This search concerns MoS2 (single layer): which biaxial strain in its plane brings its minimum optical phonon frequency to 279.7 cm⁻¹, within 0.6 cm⁻¹? Each run is a calculation with r2SCAN in VASP 6.6.1. The available settings are limited to -1.2, 0, +1.2 and +2.4 %, and no runs can be made at other values.

The initial run at 0 % gives a value of 283.6 cm⁻¹. This is too high. One run does not show which direction to take, so a second run is made at +1.2 %. It gives 279.5 cm⁻¹. This is within the tolerance, and the search ends here. For exactly 279.7 cm⁻¹, interpolation between the runs gives a setting of about +1.14 %.